At which pressure does the density of Nb3Sn (Pm-3n) reach 9.35 g/cm³, within 0.03 g/cm³? I answer this question with calculations using PBEsol in the unnamed plane-wave code. Calculations are available only at the following settings: -2, -1, 0, 0.3, 0.7, 1.5, 3, 5, 7.5 and 10 GPa.

The first run, at 0.3 GPa, gives 9.09 g/cm³. The search has so far produced a value that is too low. As pressure raises the density, the setting to try next is 7.5 GPa. Its result is 9.44 g/cm³.

The straight line through the previous two results meets the target near 5.65 GPa. I chose 5 GPa as the closest setting and obtained 9.33 g/cm³. This lies within the tolerance of the target, so I end the search here, after three runs.